The aim is to find the biaxial strain in the (0001) plane that gives Ga5Sb3As2 (R3m) an in-plane stress of 2.239 GPa, to within 0.300 GPa. We run calculations with PBEsol in VASP to find it. The runs are limited to -2, -1, +1 and +2 %.

The first result, at -2 %, is -2.776 GPa. The value so far is too low. We know that more stretching needs more tensile stress. So the next run used -1 %. It gave -1.335 GPa. The result moved toward the target but fell short. We take a further step, to +1 %, and get 1.206 GPa. The last two runs give a linear estimate of about +1.8 %. The nearest available setting is +2 %. It gives 2.314 GPa. This is within the tolerance, and the search is finished.